The task: find which of 10 crystals of space group Fm-3m reaches a lattice parameter a of 8.10 Å, within 0.01 Å, calculating one candidate at a time with PBE+U in Quantum ESPRESSO 7.5. The mean atomic mass of each candidate is already known:

```
candidate  mean atomic mass (u)
Ba2TiPbO6                 62.57
SrTi2PbO6                 48.65
TiSnPb2O6                 67.70
Ba2TiSnO6                 53.72
KLaTi2O6                  36.97
Ba2ZrTiO6                 50.97
Sr2TiSnO6                 43.78
Sr2ZrTiO6                 41.03
Ca2TiPbO6                 43.12
Sr2TiPbO6                 52.63
```

The choice is guided by earlier results for crystals of space group Fm-3m: where the mean atomic mass is higher, the lattice parameter a is mostly larger as well. For Ca2TiPbO6, the first candidate, the lattice parameter a is 8.13 Å. The value is too high, so Sr2ZrTiO6 is tried next for its lower mean atomic mass of 41.03 u. It gives 8.11 Å. That meets the target of 8.10 Å, and the search stops after two runs.